The goal is a volume per atom of 26.39 Å³ for Sb2Se3 (Pnma), within 0.03 Å³, by adjusting the biaxial strain in the (100) plane. The runs below were done with PET-OMat-S+D3(BJ) in UPET. The set of settings is fixed at -3, -2, -1 and 0 %, and runs outside that set are not possible.

Starting at -1 %, the calculation gives 26.12 Å³.
Here it helps to recall that stretching a crystal usually gives it more volume. The value is currently too low, so the next run uses 0 % and gives 26.39 Å³.
That counts as a match for the target, and the search is finished after two runs.